The task: find the biaxial strain in the (0001) plane at which GeSnO4 (P-3m1) has a minimum direct gap of 1.47 eV, to within 0.05 eV. We compute with r2SCAN+rVV10 in the unnamed code. All structures were relaxed with rVV10 before these calculations. Only -2, -1, 0, +1 and +2 % are available as settings for the runs.

We start at 0 % and obtain 1.98 eV. The result lies above the target. To find the direction, we run at +1 %, which yields 1.74 eV. Through the last two results, a straight line hits the target near +2.1 %. At +2 %, the nearest setting we can use, we get 1.50 eV. The result meets the target 1.47 eV within the tolerance, and we stop here after three runs.

Below, the runs appear in the order in which we perform them.

| strain (%) | minimum direct gap (eV) |
|---|---|
| 0 | 1.98 |
| 1 | 1.74 |
| 2 | 1.50 |